We seek, among 13 crystals of three elements, one whose maximum zone-centre phonon frequency without LO shift is 236.66 cm⁻¹ within 10.00 cm⁻¹, calculating the maximum zone-centre phonon frequency without LO shift of one candidate at a time with vdW-DF3-opt2 in Quantum ESPRESSO 7.5.

Mean nearest-neighbour distance of the candidates, from earlier calculations:

```
candidate     structure  mean nearest-neighbour distance (Å)
TiAlPt2          P4/mmm                                 2.68
GeSb2Te4            R3m                                 2.98
MgSc2Se4           R-3m                                 2.55
AlGeTe3           P-31m                                 2.61
GaInSe3        P6_3/mmc                                 2.60
Zn2BeS3            Imm2                                 2.18
La3MgO            Pm-3m                                 2.75
Sn3Te2Se          P-3m1                                 3.10
Sc3AlO            Pm-3m                                 2.36
MgAl2Se4           R-3m                                 2.41
PtIrSi     half-Heusler                                 2.45
AlPbTe3           P-31m                                 2.85
Y3MgO             Pm-3m                                 2.60
```

The choice is guided by earlier results for crystals of three elements, in which those with a larger mean nearest-neighbour distance mostly have a lower maximum zone-centre phonon frequency without LO shift.

First, Sn3Te2Se. Result: 141.30 cm⁻¹. The result falls short of the target. Next: AlPbTe3, whose mean nearest-neighbour distance is smaller (2.85 Å). Result: 242.66 cm⁻¹. The target is 236.66 cm⁻¹, and this crystal meets it. Total: two runs.